# A target volume per atom among crystals of space group P-6m2

We have 11 crystals of space group P-6m2 and want the one whose volume per atom is 19.6 Å³, give or take 0.7 Å³. Using rev-vdW-DF2 in VASP, we compute the volume per atom candidate by candidate. We start from the known mean atomic mass of each candidate:

| candidate | mean atomic mass (u) |
|---|---|
| Ga2SbCl | 74.16 |
| CdSnS2 | 73.81 |
| WPF | 77.94 |
| Ga2BSbN4 | 41.01 |
| GaBAs2 | 57.59 |
| TiBPN | 25.91 |
| TiSiC2 | 24.99 |
| ZnGa2SnO6 | 41.95 |
| ZrMoS4 | 52.57 |
| InB3N4 | 25.41 |
| TiWP2Cl2 | 60.76 |

We can use a trend from earlier results. For crystals of space group P-6m2, the volume per atom is mostly larger where the mean atomic mass is higher.

We begin with InB3N4, which gives 12.1 Å³. The value is too low. Going to a higher mean atomic mass, the next candidate is ZrMoS4 at 52.57 u, giving 19.9 Å³. This crystal meets the target, and we stop after two runs.